### Which of the films that contain sodium meets the surface energy requirement

Among 9 films that contain sodium, we look for one whose surface energy equals 0.27 J/m² within 0.05 J/m². The unnamed code calculates the surface energy at the PBEsol level for one candidate at a time. The table below lists the mean nearest-neighbour distance of each candidate from earlier calculations.

| candidate | crystal structure | film | mean nearest-neighbour distance (Å) |
|---|---|---|---|
| NaNbO3(11-20) | R3c | 11.0 Å | 1.969 |
| Na2HfZnO4(010) | C2/m | 6.3 Å | 2.060 |
| Na2In3AgS6(010) | C2/m | 11.3 Å | 2.524 |
| NaAuSe(11-20) | P6_3/mmc | 8.8 Å | 2.595 |
| Na3Ag2Cl5(010) | Immm | 5.5 Å | 2.701 |
| NaCoO2(11-20) | R-3m | 5.8 Å | 1.957 |
| Th3Na(111) | Cu3Au type | 14.3 Å | 3.385 |
| NaLiAl2Se4(010) | C222_1 | 9.6 Å | 2.474 |
| Na2Ag3Cl5(010) | C2/m | 7.9 Å | 2.568 |

Earlier results show a trend within films that contain sodium. A larger mean nearest-neighbour distance mostly comes with a lower surface energy, which points to the next candidate.

Starting with Na2In3AgS6(010), we obtain 0.50 J/m². Too high. The next choice is Na3Ag2Cl5(010), with a larger mean nearest-neighbour distance of 2.701 Å, and it returns 0.16 J/m². Fitting a straight line to the last two points gives a mean nearest-neighbour distance of roughly 2.644 Å. Of the remaining crystals, NaAuSe(11-20) comes closest at 2.595 Å. It yields 0.16 J/m². The value undershoots, so we select Na2Ag3Cl5(010), whose mean nearest-neighbour distance of 2.568 Å is smaller. This gives 0.29 J/m². That value meets the target, which identifies this crystal and ends the search.